Question: what share of Ta replaced by Nb gives Ta5VN6 (P-6) a lattice parameter c of 5.6703 Å, within 0.0010 Å? The runs below use LDA as implemented in VASP. Available settings: 0, 20, 60, 80 and 100 %. Calculations at other settings are not possible.

I start at 60 % and obtain 5.6666 Å. That is too low, and one run does not show which way to go, so I try 100 %. It gives 5.6562 Å.

The last step went the wrong way, so I try 20 %, on the other side. It gives 5.6703 Å. This result lies within the tolerance of the target, and I stop after three runs.